Target: a volume per atom of 25.4 Å³ for MgMn5Se3S3 (P3m1), with a tolerance of 0.1 Å³. We vary the biaxial strain in the (10-10) plane and calculate each case with MACE-MPA-0 in MACE. Only -3, -1.5, 0, +1.5 and +3 % are possible settings for a run here.

Run one, at -3 %: 24.1 Å³. The current value is too low, and stretching a crystal usually gives it more volume. So the next run uses 0 %. The result is 24.8 Å³. Fit a straight line to the last two results and the target lands at roughly +2.6 %. At +3 %, the nearest setting, we get 25.4 Å³. That is within the tolerance, so the search stops here.